Looking for the biaxial strain in the (0001) plane that puts the mean nearest-neighbour distance of BN (P-6m2) at 1.431 Å to within 0.002 Å, using GFN1-xTB calculations in tblite. The available settings are limited to -3, -2, -1 and 0 %, and the answer must be sought among these.

The first run, at −2 %, gives 1.417 Å.

With the value too low and knowing that stretching a crystal usually moves its atoms apart, we step over to −1 %. That run gives 1.432 Å. This falls within the tolerance of the target, and the search ends after two runs.